## The strain along [001] under uniaxial stress at which Ti2SnPb3O9 (Cm) reaches a target band gap

To find where the band gap of Ti2SnPb3O9 (Cm) equals 2.270 eV within 0.005 eV, we vary the strain along [001] under uniaxial stress and calculate each setting with AM05 in SIESTA. All crystal structures are relaxed beforehand with r2SCAN. We compute this quantity only at -4.5, -3, -1.5 and 0 %.

We start at 0 % and obtain 2.324 eV. The search starts at one end of the range, where the value turns out too high. The remaining settings all lie on one side, and the run with −3 % returns 2.271 eV. This run satisfies the tolerance and completes the search.